For ZnCoNiSn (P4mm), the biaxial strain in the (001) plane is changed until the Fermi velocity is 5.29 ×10⁵ m/s, within 0.01 ×10⁵ m/s. All runs are done with SCAN in VASP 6.6.1. All structures come from an earlier relaxation with PBE. Only the values -2.4, -1.2, 0, +1.2 and +2.4 % can be sampled in the calculations.

The starting point is +2.4 %. It gives 4.95 ×10⁵ m/s. Run one used the outermost setting, and the value came out too low. The remaining settings are all on one side. The search moved to 0 %. This run gave 5.20 ×10⁵ m/s. The last two runs, joined by a straight line, point to about −0.9 %. At −1.2 %, the nearest available setting, the result is 5.27 ×10⁵ m/s. The direction was right, but the step was too small. A run further on, at −2.4 %, gives 5.29 ×10⁵ m/s. The result is within the tolerance, so the search stops. In total we made four runs.